The question is which biaxial strain in the (0001) plane gives MoN (P6_3/mmc) a maximum zone-centre phonon frequency without LO shift of 611.84 cm⁻¹, within 2.00 cm⁻¹. It is answered by calculations with r2SCAN, carried out in the unnamed plane-wave code. Calculations are available only at the following settings: -2.4, -1.6, -0.8 and 0 %.

The search begins at -2.4 %, which gives 641.94 cm⁻¹.

With the first value too high at an end of the available range, all remaining settings lie on one side of it. Next comes -0.8 %, at which the result is 612.30 cm⁻¹.

As this falls within the tolerance, the search is complete.